### Searching crystals of three elements for a target mean nearest-neighbour distance

The aim is to find, among 12 crystals of three elements, one whose mean nearest-neighbour distance is 2.557 Å within 0.020 Å. Candidates are done one at a time, with PBEsol in Quantum ESPRESSO.

The mean atomic mass of each candidate is listed below. These values are already known.

```
candidate,mean atomic mass (u)
CoNiPd (P3m1),74.68
In6AsP5 (Cm),76.56
MgHfO3 (I4/mcm),50.16
TiCoBi (half-Heusler),105.26
Zr4PN3 (Pm-3m),54.74
Al2AsP (Pmc2_1),39.96
Cs2NiF6 (Fm-3m),48.72
TiFeSb (half-Heusler),75.16
Al2CoCu (Heusler),44.11
MnFe3Co2 (P4/mmm),56.72
CaHfO3 (cubic perovskite),53.31
Al4PN3 (P-43m),22.62
```

In crystals of three elements, mean atomic mass and mean nearest-neighbour distance mostly rise together, according to earlier results. So a higher mean atomic mass points to a larger mean nearest-neighbour distance. This guides the choice.

The first candidate is Zr4PN3. Its mean nearest-neighbour distance comes out at 2.377 Å.

The value is too low. So the next pick is CoNiPd, whose mean atomic mass is higher, at 74.68 u. It gives 2.471 Å.

This is below the target. A candidate with a higher mean atomic mass is needed, and TiFeSb (75.16 u) is chosen. It gives 2.543 Å.

This is the crystal that was sought. The search ends.